Calculations with r2SCAN in GPAW 26.7.0 are made, one candidate after another, to find which of 11 crystals of space group P-4m2 reaches a band gap of 3.022 eV within 0.080 eV.

Earlier calculations provide the formation energy for every candidate. These values are given in the following table.

```
candidate	formation energy (eV/atom)
SiC3	0.41
WSiGe2	0.94
Hf2TiVMo8	0.00
CsTl3Sn2Cl12	-1.38
Zn6Te5S	-0.62
CsKMgSe2	-1.03
Sr3Hf3In2C2	-0.10
CsNaMgSe2	-0.97
Mg2Co3Ni3C2	-0.02
CsKMgTe2	-0.90
CsRbMgSe2	-1.00
```

Among crystals of space group P-4m2, a higher formation energy has generally gone together with a smaller band gap in earlier results, and the search makes use of this.

The search begins with CsKMgTe2. Its band gap is calculated to be 1.805 eV.

A lower formation energy is called for, as the last value was too low. For CsTl3Sn2Cl12, with a formation energy of -1.38 eV/atom, the calculation gives 3.014 eV.

This value agrees with the target of 3.022 eV within the tolerance, so this crystal is the one sought.